### Screening crystals that contain arsenic to match a target elastic constant C44

Which of 14 crystals that contain arsenic had an elastic constant C44 of 18 GPa, within 1 GPa? To find out, we calculated the elastic constant C44 of one candidate at a time, using GFN1-xTB in tblite. Before starting, we collected the volume per atom of every candidate from earlier calculations, as shown in the following table.

```
candidate    structure  volume per atom (Å³)
AlGa5SbAs5        P3m1                  24.5
Al4In3As3P4        R3m                  23.3
Ga7As2P5           R3m                  22.9
AlB3AsP3          P3m1                  14.5
Al2Ga5As5P2        R3m                  22.9
Ga4InAs5           I-4                  24.2
AlB4As4N           R3m                  12.8
Ga5SbAs2P2         R3m                  24.3
AlGa4As4N          R3m                  21.3
Al2Ga4As5P        P3m1                  22.9
Al3Ga3SbAs5       P3m1                  23.6
Al4SbAsP2        P-42m                  22.2
Ga5SbAs6          P31m                  24.9
Al3Ga2As4N       I-4m2                  19.9
```

We used a trend seen in earlier results for crystals that contain arsenic: those with a larger volume per atom mostly had a lower elastic constant C44. This guided which candidate we picked. The first candidate was Ga5SbAs2P2, and its elastic constant C44 came out as 25 GPa. The last value was too high, so we looked for a larger volume per atom. With 24.9 Å³, Ga5SbAs6 fit, and it gave 19 GPa. That was close enough, and we had found the crystal we were after.